Among 12 crystals of space group P3m1, we look for one with a density of 11.07 g/cm³ within 0.30 g/cm³, calculating the density with PET-OMat-S in UPET for one candidate at a time.

The mean atomic mass of each candidate is already known and appears in the following table.

| candidate | mean atomic mass (u) |
|---|---|
| MgGeN2 | 31.2 |
| Si2Ge3Pb | 80.2 |
| TiNb | 70.4 |
| Mg3TeSeS | 51.9 |
| Ni2Cu3Au4Sn3 | 121.0 |
| Ge11C | 67.6 |
| GaB3P2N2 | 24.0 |
| Ta4PtSnC4 | 108.6 |
| HfNbMo2C2 | 81.2 |
| VInSnC | 74.1 |
| AlGaAsP | 50.7 |
| CoIrMo2 | 110.8 |

Among crystals of space group P3m1, a higher mean atomic mass mostly goes with a higher density, according to earlier results. The search uses this to pick the next candidate. The search starts at HfNbMo2C2, whose density is 9.78 g/cm³. The result is too low. A higher mean atomic mass points to Ta4PtSnC4, with 108.6 u, and the calculation gives 11.25 g/cm³. The result matches the target within the tolerance, which identifies this crystal as the one sought.